The aim is to determine the pressure for which SrRuO3 (Cmcm) attains a lattice parameter c of 7.334 Å, within a tolerance of 0.006 Å. The calculations are carried out in SIESTA with PBEsol. Calculations are available only at the following settings: 0, 5, 10 and 20 GPa.

At 0 GPa, the initial calculation yields 7.402 Å. So far the result is too high. It is known that pressure usually shortens the lattice parameters. The search therefore moves to 5 GPa, which yields 7.362 Å. From the last two runs, a linear estimate puts the target at about 8.5 GPa. Of the settings available, 10 GPa lies closest, and there the result is 7.330 Å. The result is within the tolerance, so no further run is needed. In total, three runs were made.